At what strain along [0001] under uniaxial stress does the minimum direct gap of GaInS2 (P-6m2) reach 1.001 eV, within 0.020 eV? We answer this with PBE+D3 calculations in SIESTA. Runs are limited to -3, -1.5, 0, +1.5 and +3 %, and no intermediate settings are available.

The initial calculation at −3 % yields 0.707 eV. A value that is too low at the outermost setting leaves only one direction for the search. The next run therefore used 0 %, and the value obtained was 0.942 eV.

The direction was correct, but the step was not large enough, so a run at +1.5 % follows. It yields 1.052 eV. The target of 1.001 eV falls between the results obtained for 0 % and +1.5 %, two adjacent settings, and both miss it by more than the tolerance. The search therefore ends with +1.5 % as the closest setting, at 1.052 eV. A straight line through the two results reaches the target near +0.8 %.